**Matching a wanted volume per atom within crystals that contain tin**

The target is a volume per atom of 17.4 Å³, within 0.8 Å³, and the candidates are 15 crystals that contain tin. Calculations with r2SCAN in the unnamed code are run for one candidate after another.

The search is guided by the mean atomic mass, which is known for each candidate and listed here.

```
candidate	mean atomic mass (u)
TiSn3O8 (Immm)	44.33
Sn3PbTe4 (Pm-3m)	134.22
ZnSnSb2 (I-42d)	106.90
Sn3Sb (I-42d)	119.47
Sn7C (P-43m)	105.37
CuAg6Pd5Sn4 (Fmm2)	107.36
NiSn (NiAs type)	88.70
Si3Sn3N8 (Imm2)	39.46
Zn2Sn2Sb3P (C2)	95.55
Si6GeSn5N16 (P1)	37.81
SnPb3 (I-42d)	185.08
InSn3 (I-42d)	117.74
SnO2 (P4_2/nmc)	50.24
Li6Si2SnF18 (P3)	20.68
Ni2PdSn4 (P1)	99.81
```

In earlier results for crystals that contain tin, the volume per atom mostly rises with the mean atomic mass, so that a higher mean atomic mass goes with a larger volume per atom. The candidates are chosen accordingly.

The search begins with Sn3Sb, which gives 28.0 Å³. To bring the value down, the next candidate should have a lower mean atomic mass. The choice is TiSn3O8, at 44.33 u, which gives 11.7 Å³. The last two results, joined by a straight line, meet the target at a mean atomic mass of about 70.61 u. Of the remaining crystals, NiSn (88.70 u) is closest. It gives 17.0 Å³. This value matches 17.4 Å³ within the tolerance, so this crystal is the one that was looked for.